Which of 15 crystals of space group Pmm2 has a formation energy of -1.421 eV/atom, within 0.060 eV/atom, is determined by calculating the formation energy of one candidate at a time with PBE in ABINIT. For each candidate, the mean atomic mass is known in advance. The values are as follows.

| candidate | mean atomic mass (u) |
|---|---|
| BaSrHfTiO6 | 54.7 |
| Al2Ga4Sb3P3 | 65.9 |
| IrMo3 | 120.0 |
| Y2ScAlN4 | 38.2 |
| AlGaBiSb | 106.9 |
| ZrHf2Ti4NbSi8 | 59.8 |
| AlGaBiAs | 95.2 |
| GaInAsP | 72.6 |
| Ba2Li2AsP | 65.7 |
| TaNbCoRu5 | 104.8 |
| Ag2AuRu | 128.4 |
| NbPtIrW | 166.0 |
| Al3BAs2P2 | 37.9 |
| TaNbRhRu5 | 110.3 |
| Ca3SbAs | 63.4 |

For crystals of space group Pmm2, earlier results indicate that the formation energy is mostly higher where the mean atomic mass is higher. This trend is used to select the next candidate.

For the first candidate, Ca3SbAs, the formation energy comes out as -0.924 eV/atom. The result is too high. The next candidate therefore has a lower mean atomic mass: Y2ScAlN4, at 38.2 u, which gives -1.434 eV/atom. The result agrees with the target of -1.421 eV/atom within the tolerance, and this crystal is therefore the one that was sought.